For KHgCl3 (cubic perovskite), the pressure is sought at which the lattice parameter a equals 5.3095 Å to within 0.0050 Å. Each run uses PBE in VASP. Calculations are available only at 0, 0.5, 1 and 2 GPa.

At 0 GPa, the first run yields 5.3393 Å. Given that pressure usually shortens the lattice parameters and that the present value is too high, the next run uses 1 GPa. Its result is 5.2829 Å. From a linear estimate through the last two points, the target lies at about 0.53 GPa. The run at the nearest available setting, 0.5 GPa, gives 5.3099 Å. This meets the target of 5.3095 Å within the tolerance, and no further runs are needed.